The task is to find which of 11 crystals of the CsCl type has a maximum zone-centre phonon frequency without LO shift of 377.9 cm⁻¹, within 10.0 cm⁻¹. The maximum zone-centre phonon frequency without LO shift is computed with PBE+D3 in CP2K 2026.2, one candidate at a time.

Earlier calculations give the following values of mean nearest-neighbour distance for the candidates:

```
candidate  mean nearest-neighbour distance (Å)
CdAg                                    2.9322
SrHg                                    3.4350
LiPb                                    3.0795
RbAu                                    3.5213
LaAg                                    3.3015
SrTl                                    3.5368
SrCd                                    3.5065
LiHg                                    2.8492
LiAu                                    2.6326
CaCd                                    3.2933
LiAg                                    2.6833
```

For crystals of the CsCl type, previous results indicate that the maximum zone-centre phonon frequency without LO shift mostly falls as the mean nearest-neighbour distance rises: a larger mean nearest-neighbour distance tends to mean a lower maximum zone-centre phonon frequency without LO shift. The choice of candidate follows this trend.

Starting with SrCd, we obtain 97.4 cm⁻¹. That is below the target, so the next candidate should have a smaller mean nearest-neighbour distance: LiAu, whose mean nearest-neighbour distance is 2.6326 Å. It gives 377.4 cm⁻¹. This is close enough to the target, and the search among the candidates ends here after two runs.